**Reaching a target volume per atom in Co (fcc) by varying the share of Co replaced by Pt**

Which share of Co replaced by Pt gives Co (fcc) a volume per atom of 11.442 Å³, within 0.200 Å³? We find out by calculation with r2SCAN in VASP 6.6.1. Only the settings 0, 12.5, 50, 87.5 and 100 % are open to us.

We begin at 50 %. The result is 13.366 Å³.
We are above the target. To learn the direction, a second run is needed. At 100 % it gives 15.336 Å³.
A straight line through the last two runs reaches the target at about 1 %. The nearest available setting is 0 %. It gives 10.821 Å³.
A linear estimate from the last two runs points to about 14 %. The closest setting we can use is 12.5 %. The result there is 11.576 Å³.
That result is close enough to the target of 11.442 Å³. The search stops here.